## Finding the biaxial strain in the (010) plane that gives NbVO5 (Cm) a chosen band gap

I want to find the biaxial strain in the (010) plane at which NbVO5 (Cm) has a band gap of 1.702 eV, within 0.010 eV. For this I use PBEsol in VASP. The runs I have available cover -1.2, 0, +1.2 and +2.4 % and nothing in between.

I begin at 0 %, which gives 1.606 eV. This falls short of the target. To see which way the value moves, I add a run at +1.2 % and get 1.695 eV. This is near enough to 1.702 eV, and the search is finished.